The strain along [0001] under uniaxial stress is varied until the Fermi velocity of BaZrO2 (R3m) lies within 0.01 ×10⁵ m/s of 1.97 ×10⁵ m/s. The Fermi velocity is obtained with rev-vdW-DF2 in CP2K 2026.2. Only the settings -3, -2, -1 and 0 % are available for calculation.

At 0 %, the first run yields 1.94 ×10⁵ m/s.

At the starting setting, which lies at one end of the range, the value came out too low. All remaining candidates lie on one side of this setting. Of these, -2 % was run next. Its result is 1.99 ×10⁵ m/s.

The last two runs, joined by a straight line, point to about -1.2 %. The closest available setting, -1 %, gives 1.97 ×10⁵ m/s.

This is within the tolerance. The search is complete.